The volume per atom of TiC (rock salt) should come to 11.27 Å³, give or take 0.08 Å³. We vary the isotropic strain and compute the volume per atom with PBEsol in the unnamed code. The search is limited to 0, +1.67, +4.47 and +5.07 %. Runs at other settings are not possible.

The first run, at 0 %, gives 9.89 Å³. So far the result is too low. We know that a stretched lattice has more volume per atom. This points to +1.67 %, which gives 10.40 Å³.

The linear estimate is about +4.52 %. We use +4.47 %, the nearest setting, and obtain 11.28 Å³. This is within the tolerance, so the search ends.